Finding the biaxial strain in the (001) plane that gives Zn3CdSO3 (Pm) a set density

Target: a density of 5.495 g/cm³ for Zn3CdSO3 (Pm), within 0.008 g/cm³. Calculations with PBEsol in GPAW search over biaxial strain in the (001) plane. Available settings for runs: -0.75, 0, +0.75 and +1.5 %, and none in between.

The search starts at 0 % and gets 5.471 g/cm³.

So far the result is too low, and stretching a crystal usually lowers its density. The search therefore moves to -0.75 %: 5.512 g/cm³. Between the neighbouring settings -0.75 % and 0 % the result passes 5.495 g/cm³, yet neither result is within tolerance. Closest: -0.75 %, with 5.512 g/cm³. Interpolating linearly gives about -0.44 %.